For CdZnS2 (P3m1), I'm looking for the biaxial strain in the (11-20) plane that gives a band gap of 1.304 eV ± 0.030 eV, using LDA in SIESTA 5.4.2. The settings we could run are 0, +1.5, +3 and +4.5 %. Nothing in between was computed.

Run 1 at 0 % comes out at 1.453 eV. The value from the first run is too high, and that run used the end setting of the range. So the only settings worth trying are on the opposite side. With +3 % the result is 1.095 eV. The last two runs, joined by a straight line, hit the target at roughly +1.2 %. +1.5 % is the nearest setting I can use, and it gives 1.284 eV. This one is inside the tolerance, and the search ends with three runs.

Below is the full list of runs, in the order I made them.

| strain (%) | band gap (eV) |
|---|---|
| 0 | 1.453 |
| 3 | 1.095 |
| 1.5 | 1.284 |